Which of 10 crystals of space group I4/mmm that contain platinum has an elastic constant C11 of 171.9 GPa, within 10.0 GPa? The elastic constant C11 is calculated with r2SCAN in the unnamed plane-wave code, one candidate at a time. The candidates and their formation energies, as obtained in earlier calculations, are as follows.

| candidate | formation energy (eV/atom) |
|---|---|
| NiCu2Pt | -0.063 |
| NbAl5Pt2 | -0.689 |
| LiPt8 | -0.201 |
| PtRhRu2 | 0.052 |
| Al4Pt | -0.395 |
| ZrPt8 | -0.546 |
| Al2Pt | -0.758 |
| Cu2PtRh | 0.003 |
| CuPt8 | -0.061 |
| PtRhIr2 | 0.049 |

Earlier results show a trend for crystals of space group I4/mmm that contain platinum. Those whose formation energy is higher mostly have a higher elastic constant C11, and this guides the selection.

First, CuPt8 is calculated. Its elastic constant C11 is 375.5 GPa. Too high. Next is ZrPt8, whose formation energy is lower at -0.546 eV/atom. Result: 378.9 GPa. Contrary to the rule of thumb, ZrPt8 lies further from the target than the previous candidate. The formation energy evidently does not decide the outcome alone, and the search goes on. Since the value is above the target, the next candidate has a lower formation energy: Al2Pt at -0.758 eV/atom, giving 179.0 GPa. This crystal meets the target of 171.9 GPa, and the search stops here.